Calculations with PBEsol in VASP were used to find at which biaxial strain in the (001) plane the density of AlGa2As3 (Imm2) came to 4.859 g/cm³, within 0.010 g/cm³. The settings open to the runs were limited to -2, -1, 0, +1 and +2 %.

At 0 %, the first result was 4.755 g/cm³. The value so far was too low. Since stretching a crystal usually lowers its density, the next run used -2 %, which gave 4.860 g/cm³. The result matched the target of 4.859 g/cm³ within the tolerance, and no further runs were made.